Calculations with PET-MAD-S 1.6 in UPET 0.3.1 determine which biaxial strain in the (0001) plane brings the density of Al6SbAs5 (P3m1) to 3.77 g/cm³, within 0.01 g/cm³. The available settings are restricted to -0.5, 0, +0.5 and +1 %.

Run 1 is made at 0 %. Result: 3.80 g/cm³.

The current value is too high. Since stretching a crystal usually lowers its density, the next run moves to +1 %, which gives 3.75 g/cm³.

By a linear estimate through the last two points, the target lies at about +0.60 %. The next run uses +0.5 % and yields 3.77 g/cm³.

The value is within the tolerance. The search ends.